For ZnO (wurtzite), the share of Zn replaced by Mg was sought at which the band gap equals 0.820 eV, within 0.100 eV. The answer was obtained from PBE calculations in Quantum ESPRESSO. No runs can be made at settings other than 0, 16.7, 50, 83.3 and 100 %.

The first run, at 50 %, gave 2.042 eV. Too high a value was obtained, and one run does not show which way to go. A second run at 83.3 % gave 2.955 eV. By a linear estimate through the last two runs, about 5 % would be needed. At 0 %, the nearest setting available, 0.751 eV was obtained. The tolerance is met by this value, so the search was concluded.